Here is how I looked for the biaxial strain in the (0001) plane that brings the mean nearest-neighbour distance of SiGe3 (P3m1) to 2.4245 Å, within 0.0020 Å. All runs used PBEsol in GPAW. For the setting itself, the options are limited to -1.2, 0, +1.2 and +2.4 %.

First I tried +2.4 % and got 2.4486 Å. With the current value too high, and given that stretching a crystal usually moves its atoms apart, the sensible next step was +1.2 %. It produced 2.4377 Å. A straight line through the last two runs reaches the target at about -0.3 %. The nearest setting available is 0 %, which gave 2.4254 Å. With that, the target of 2.4245 Å is met within the tolerance, and the search is done.